At which thickness of a film with (110) faces does the density of states near the Fermi level of Al2RhRu (P4/mmm) come to 1.023 states/eV per atom, within 0.020 states/eV per atom? This question is answered here with PBE calculations in Quantum ESPRESSO. Only the settings 4.2, 6.4, 8.5 and 10.6 Å were available for the runs.

At 6.4 Å, the first calculation gives 0.756 states/eV per atom. The result is below the target, but with only one run it is not clear in which direction to change the setting, so I ran a second calculation at 8.5 Å, giving 0.688 states/eV per atom. Because the last step was in the wrong direction, 4.2 Å, on the opposite side, was tried next, and it gives 1.034 states/eV per atom. That is within the tolerance, so this run concluded the search.